Which of 12 crystals that contain antimony has a minimum direct gap of 1.8 eV, within 0.1 eV? The minimum direct gap is calculated with PBE in VASP 6.6.1, one candidate at a time. The calculations start from structures already relaxed with PBEsol. Known for all candidates is the mean atomic mass, listed here:

| candidate | structure | mean atomic mass (u) |
|---|---|---|
| NbSn2SbO6 | Amm2 | 54.81 |
| TaBi2SbO8 | Cm | 70.72 |
| NaAg2SbTe4 | I-42m | 108.86 |
| NbPb2SbO6 | Amm2 | 72.51 |
| NbGe2SbO6 | Amm2 | 45.59 |
| BaTaSbO6 | P312 | 59.56 |
| ScGe2Sb3Se8 | C222 | 84.80 |
| TaAl2SbO8 | Cm | 40.39 |
| Ca4BiSbO | I4mm | 72.44 |
| YPtSb | half-Heusler | 135.25 |
| ScNiSb | half-Heusler | 75.14 |
| AlGa4Sb5 | R3m | 91.47 |

The choice rests on earlier results for crystals that contain antimony, in which a higher mean atomic mass mostly comes with a smaller minimum direct gap. The search starts with ScGe2Sb3Se8, which gives 0.2 eV. That is too low, so a crystal with a lower mean atomic mass comes next: NbGe2SbO6, with 45.59 u. It gives 1.8 eV. Its result matches the target of 1.8 eV within the tolerance, and the search stops after two runs.